### Finding the strain along [001] under uniaxial stress that gives TaAgW3 (Cm) a chosen uniaxial stress

In this search, the setting that changes is the strain along [001] under uniaxial stress, and the goal is a uniaxial stress of 5.15 GPa for TaAgW3 (Cm), within 0.60 GPa. All runs use PET-OMAD-S in UPET. Only the following settings can be computed: -2, -1, +1 and +2 %.

We begin at +1 %, which gives 2.87 GPa. With the current result too low, physics offers a clear hint: more stretching needs more tensile stress. Following that hint, the search moves to +2 %, which gives 5.49 GPa.

With this, the target of 5.15 GPa is met within the tolerance, and no further runs are needed. Interpolated between the runs, the point of exactly 5.15 GPa lies near +1.87 %.